Goal: find, among 11 crystals that contain arsenic, a crystal whose bulk modulus is 128.4 GPa within 3.0 GPa. Calculations use PET-OMat-S in UPET 0.3.1, one candidate at a time. Previous calculations give these volumes per atom for the candidates.

| candidate | volume per atom (Å³) |
|---|---|
| Al2In2SbAs2P (Cmmm) | 22.004 |
| Al5Sb3As2 (R3m) | 27.483 |
| VBi2AsO8 (I-4) | 13.117 |
| Ca3Ag3AsP2 (P-62c) | 20.751 |
| Y4CdAs4S (R3m) | 32.668 |
| AlB3As2P2 (Fmm2) | 14.986 |
| NiPt3As8 (R-3) | 18.000 |
| Ca2AsBr (P-6m2) | 33.550 |
| Al2Ga5In3As10 (Pm) | 25.433 |
| AlB3As4 (Amm2) | 16.398 |
| Al2SbAs (Pmc2_1) | 26.711 |

Among crystals that contain arsenic, a larger volume per atom has mostly gone with a lower bulk modulus in earlier results, so the choice is made with that in mind.

For Ca3Ag3AsP2, the first candidate, the calculated bulk modulus is 63.8 GPa. Below target, so the next pick is AlB3As2P2, whose volume per atom, 14.986 Å³, is smaller. Result: 118.4 GPa. The linear estimate from the last two results is a volume per atom of about 13.930 Å³. Of the crystals left, VBi2AsO8, at 13.117 Å³, is nearest, and it gives 128.5 GPa. Close enough to 128.4 GPa. This crystal is the one, found after three runs.